Among 11 crystals that contain germanium, we seek one with a density of states near the Fermi level of 0.659 states/eV per atom, allowing a deviation of 0.020 states/eV per atom. Each candidate is calculated separately with PW91, using GPAW.

Earlier calculations give the volume per atom of each candidate, and these values are listed in the following table.

| candidate | volume per atom (Å³) |
|---|---|
| ZrTaGe2 (Pmm2) | 18.28 |
| Si2Ge5Sn (P3m1) | 24.31 |
| Ge3Sn (Fm-3m) | 21.34 |
| GeSn (wurtzite) | 29.76 |
| Pt2Ge (P6_3/mmc) | 16.03 |
| Ge3C (P3m1) | 19.36 |
| MnNi2Ge (Heusler) | 12.25 |
| TaGe (P6_3/mmc) | 22.24 |
| TiGe (P6_3/mmc) | 21.61 |
| GeSn (NiAs type) | 25.04 |
| CoGe (CsCl type) | 12.59 |

Among crystals that contain germanium, earlier results indicate that a larger volume per atom mostly goes with a lower density of states near the Fermi level, so the search was steered by the volume per atom of each candidate.

Calculating Si2Ge5Sn first yields a density of states near the Fermi level of 0.071 states/eV per atom. Being below the target, this calls for a smaller volume per atom. The next candidate is therefore CoGe, whose volume per atom of 12.59 Å³ leads to 0.654 states/eV per atom. With this the search ended, since this crystal meets the target of 0.659 states/eV per atom, after two runs in total.